# A search of crystals of space group Fm-3m for a specified density

Which of 12 crystals of space group Fm-3m has a density of 6.33 g/cm³, within 0.30 g/cm³? We calculated the density with PBE in VASP, one candidate at a time. The known values of the mean atomic mass for the candidates are given in the following table.

\begin{tabular}{lr}
\hline
candidate & mean atomic mass (u) \\
\hline
Ba2CeSnO6 & 62.95 \\
B7C & 10.96 \\
TiH4 & 10.38 \\
BiP6 & 56.40 \\
Bi6Te & 197.35 \\
AsSe3 & 77.96 \\
Lu3Bi & 183.47 \\
NaSe7 & 71.97 \\
YbTi3 & 79.16 \\
SrP10 & 36.12 \\
Ge3Cl & 63.33 \\
YGe6 & 74.96 \\
\hline
\end{tabular}

Earlier results for crystals of space group Fm-3m show that those with a higher mean atomic mass mostly have a higher density. This trend was used to guide the choice among the candidates.

1. The calculation for SrP10, taken first, gives 2.59 g/cm³.
2. With the value below the target, the search moved to AsSe3, a crystal with a higher mean atomic mass (77.96 u), which gives 6.41 g/cm³.

This agrees with the target of 6.33 g/cm³ within the tolerance, so this crystal is the one sought, identified after two runs.